The biaxial strain in the (0001) plane at which the maximum zone-centre phonon frequency without LO shift of B2SbAs (P3m1) reaches 689.94 cm⁻¹ within 2.00 cm⁻¹ is sought. It is determined by PBEsol calculations with VASP. Only -2.4, -1.6, -0.8 and 0 % are supported as settings for new runs.

At 0 %, a value of 670.74 cm⁻¹ is obtained.

With the end of the range already tried and found too low, the remaining settings all lay on one side. Of these, −1.6 % was chosen next. It gave 686.65 cm⁻¹.

Continuing in the same direction, a run at −2.4 % gives 695.38 cm⁻¹.

The target of 689.94 cm⁻¹ is bracketed by the adjacent settings −2.4 % and −1.6 %, neither of which is close enough. The best available result is therefore 686.65 cm⁻¹, from −1.6 %. A straight line between the two results reaches 689.94 cm⁻¹ at approximately −1.90 %.